### Locating the biaxial strain in the (001) plane at which SnO2 (rutile) attains a target minimum direct gap

At which biaxial strain in the (001) plane does the minimum direct gap of SnO2 (rutile) come to 0.945 eV, within 0.010 eV? This question is addressed by LDA calculations performed with VASP 6.6.1. The settings considered here are limited to 0, +1, +2 and +3 %.

The first calculation, at 0 %, gives 1.131 eV.

With the extreme setting yielding an excessive value in the first run, the remaining candidates all lie on a single side. The subsequent calculation at +1 % returns 1.034 eV.

A linear estimate based on the last two runs places the target near +1.9 %. The closest setting available is +2 %, which yields 0.942 eV.

This value meets the target within the tolerance, and no further calculations are required.